### Candidate search for a given density among crystals that contain titanium

Among 9 crystals that contain titanium, one with a density of 5.9 g/cm³ ± 0.1 g/cm³ is sought. Each candidate is calculated in turn, using optB88-vdW in VASP.

Candidates and their known mean atomic mass:

| candidate | structure | mean atomic mass (u) |
|---|---|---|
| TiCrC | P3m1 | 37.29 |
| Sr2TiSnO6 | I4/m | 43.78 |
| Ti3In | P4/mmm | 64.61 |
| TiVSi4 | F222 | 35.19 |
| Sr2TiSnO6 | P4/mcc | 43.78 |
| Sr2TiSnO6 | P4/mbm | 43.78 |
| TiSi2 | Fddd | 34.68 |
| NaLaTi2O6 | P4/mmm | 35.36 |
| TiNbAl2 | Heusler | 48.68 |

Earlier results for crystals that contain titanium show that those with a higher mean atomic mass mostly have a higher density. This guides the choice of candidates.

1. The first candidate is TiVSi4, with a density of 4.3 g/cm³.
2. That is too low. Next comes a crystal with a higher mean atomic mass: Ti3In, at 64.61 u. It gives 5.9 g/cm³.

This meets the target. Result: Ti3In, 5.9 g/cm³, after two runs.